Calculations with MACE-MPA-0 in MACE 0.3.16 are used to determine the biaxial strain in the (10-10) plane at which Zr4C3N (R-3m) reaches a strain normal to the plane of −0.6 %, allowing a deviation of 0.1 %. Calculations are available only at -1.6, -0.8, +0.8 and +1.6 %, so the answer can be given only in terms of these settings.

Starting at +1.6 %, the first run returns −0.9 %.

It is established that a crystal that is stretched in a plane usually gets thinner across it. As the value found up to this point is too low, the search continued at +0.8 %, where the calculation gave −0.4 %. At this point the search stops without success. The results for +0.8 % and +1.6 % enclose the target of −0.6 %, yet these neighbouring settings both miss the tolerance. Of the two, +0.8 % comes closest with −0.4 %, and a linear estimate between them puts the target at approximately +1.12 %.